For MgZnO2 (R3m), the pressure is sought at which the lattice parameter c comes to 15.66 Å, with a tolerance of 0.02 Å. Each run is a PET-OMat-S calculation in UPET. Calculations are available only at 0, 3, 6 and 12 GPa.

The search starts at 0 GPa, where the result is 15.93 Å.

It is known that pressure usually shortens the lattice parameters. Given a result that is too high, the search continued with 3 GPa, which gave 15.79 Å.

A straight line through the last two runs reaches the target at about 5.8 GPa. The nearest available setting is 6 GPa, which gives 15.67 Å.

This satisfies the tolerance around the target 15.66 Å, and the search concludes after three runs.